At what share of Sb replaced by Bi does SbSBr (Pnma) reach a mean nearest-neighbour distance of 2.68 Å, to within 0.01 Å? To find out, we run PBE+D3(BJ) calculations in GPAW at several settings. You can choose from 0, 25, 50, 75 and 100 %. Other settings cannot be run.

To begin, we calculate at 75 %. The result is 2.74 Å. We are above the target, but one run does not give us a slope. At 50 %, the next run gives 2.72 Å. The last step went the right way but not far enough, so we go further, to 0 %. It gives 2.65 Å. A linear estimate from the last two runs suggests 21 %. The nearest setting on offer is 25 %, and it gives 2.68 Å. That is close enough to 2.68 Å, and the search ends after four runs.